**A crystal with a wanted density among crystals that contain carbon**

Problem: which of 12 crystals that contain carbon has a density of 8.65 g/cm³, within 0.20 g/cm³? The density is calculated for one candidate at a time with PBE in VASP 6.6.1.

The mean atomic mass of each candidate is already known and listed below.

| candidate | structure | mean atomic mass (u) |
|---|---|---|
| Sn2C3 | P4/mmm | 54.7 |
| SiC2 | I4_1/amd | 17.4 |
| Cs3C5 | Pm-3m | 57.3 |
| ZrHf2C3 | P-6m2 | 80.7 |
| CeC | rock salt | 76.1 |
| B3C | Im-3m | 11.1 |
| SiC5 | R32 | 14.7 |
| TaC3 | ReO3 type | 54.2 |
| SnSb2C3 | P6/mmm | 66.4 |
| Hf4C | Fmmm | 145.2 |
| NbCrC3 | P-6m2 | 36.2 |
| ZnC | Immm | 38.7 |

For crystals that contain carbon, a higher mean atomic mass mostly goes with a higher density, as earlier results show. We use this to choose.

A first calculation on Hf4C returns 11.11 g/cm³. To bring the value down, ZrHf2C3 is calculated (mean atomic mass 80.7 u, lower): 8.61 g/cm³. Since this crystal meets the target, the search is complete after two runs.